Which of these 12 crystals of space group P-62m has a density of 9.037 g/cm³, within 0.400 g/cm³? Each candidate is calculated in turn, with PBE in the unnamed plane-wave code.

Candidates and their known mean atomic mass:

| candidate | mean atomic mass (u) |
|---|---|
| Co2W | 100.57 |
| Nb3B5 | 41.60 |
| Y3TaF2 | 80.94 |
| Zr3ZnN2 | 61.18 |
| Mg3Zr2CuSi3 | 44.80 |
| CoW2 | 142.20 |
| RhMo5 | 97.11 |
| LiTa2O5 | 56.10 |
| W3N2 | 115.91 |
| NiCu5 | 62.74 |
| In | 114.82 |
| Si3Se2 | 48.44 |

For crystals of space group P-62m, a higher mean atomic mass mostly goes with a higher density. We use this to pick the next candidate.

1. Start with Co2W. Result: 13.488 g/cm³.
2. The result is above the target. So the next pick is NiCu5, with a lower mean atomic mass of 62.74 u. It gives 8.866 g/cm³.

The tolerance is met, so this is the crystal we wanted.